We search for the biaxial strain in the (0001) plane at which the minimum direct gap of ZrIN (R-3m) equals 2.082 eV within 0.005 eV, using r2SCAN+rVV10 in VASP 6.6.1. Runs can only be done at -1.5, -1, -0.5 and 0 %. Nothing in between is available.

The search begins at -0.5 %, with a result of 2.113 eV. This is too high, and a single run does not show which way to go. A second run at -1.5 % gives 2.047 eV. A straight line through the two latest runs crosses the target at about -0.97 %. The run at -1 %, nearest to this, gives 2.080 eV. This meets the target: at -1 %, the value is 2.080 eV.